**Finding a crystal with a chosen longitudinal speed of sound among crystals that contain aluminium**

Here we search among crystals. There are 11 crystals that contain aluminium to choose from. We want a longitudinal speed of sound of 8.139 km/s (within 0.100 km/s). Each calculation uses UPET with PET-OMAD-S and covers one candidate.

Before we start, here is the volume per atom of each candidate, taken from earlier calculations.

| candidate | structure | volume per atom (Å³) |
|---|---|---|
| GaAlP2 | I-42d | 20.293 |
| Sc2AlGaB2N6 | Cm | 10.186 |
| Al2GaIn3As3P3 | Cm | 24.072 |
| AlIn3P4 | P3m1 | 24.105 |
| Al6CuRu5 | Cmmm | 13.120 |
| Ba3Al3Si2GeH3 | R3 | 20.488 |
| Al3Ir | P-6m2 | 15.257 |
| Hf4AlN3 | P6_3/mmc | 13.410 |
| AlSb | wurtzite | 29.118 |
| Al5InSb5As | Cm | 28.794 |
| LaSc6AlN8 | C2/m | 11.743 |

For crystals that contain aluminium, past results show a trend. When the volume per atom is larger, the longitudinal speed of sound is mostly lower. We let this guide the search. Our first calculation is for Hf4AlN3. It gives 5.282 km/s. Since the value is too low, a crystal with a smaller volume per atom is chosen next. This is Sc2AlGaB2N6, with 10.186 Å³, and it gives 8.180 km/s. This crystal is the one we were looking for.